So for In2AsP (P-4m2), we're looking for the biaxial strain in the (001) plane where the in-plane stress comes out at 1.82 GPa, within 0.20 GPa. The runs are GFN1-xTB, done in tblite. Runs are possible at -3, -1.5, +1.5 and +3 %. That's the full list.

Start with -1.5 %. It comes out at -0.96 GPa. Our value is too low. Because more stretching needs more tensile stress, the next step is +3 %. It gives 1.75 GPa. This one is within the tolerance. So we are finished. It took two runs.